### Which of the crystals that contain antimony has the wanted minimum direct gap?

Using FLEUR with LDA, we calculate the minimum direct gap of 12 crystals that contain antimony one at a time until one comes within 0.070 eV of 0.578 eV. Before these calculations, all structures were relaxed with r2SCAN. For guidance, the table below gives the known mean atomic mass of every candidate.

```
candidate,mean atomic mass (u)
Li3Sb (Fm-3m),35.6
AlSbAs2 (Pmn2_1),74.6
B4SbAsP2 (Pmm2),37.7
Cs2NaSbCl6 (Fm-3m),62.3
CuSbF4 (R-3m),43.5
Pb2SbBr (P3m1),154.0
NaSbO3 (P4/mbm),38.5
Ba2AgSb (Heusler),126.1
Mg3Sb2 (Pn-3m),63.3
LiScRhSb (F-43m),69.1
Cs2AgSbI6 (Fm-3m),125.7
BaMg2Sb2 (I4/mmm),85.9
```

Earlier work on crystals that contain antimony suggests a helpful rule for them: where the mean atomic mass is higher, the minimum direct gap is mostly smaller. This guides the choice. The search opens with Li3Sb, and its minimum direct gap is 2.288 eV. The last result is too high, which points to a crystal with a higher mean atomic mass. For Cs2AgSbI6, with 125.7 u, we get 1.262 eV. Since the result is above the target, the next candidate should have a higher mean atomic mass. We pick Pb2SbBr (154.0 u), which gives 0.635 eV. That makes it the crystal the search was after, and it ends after three runs.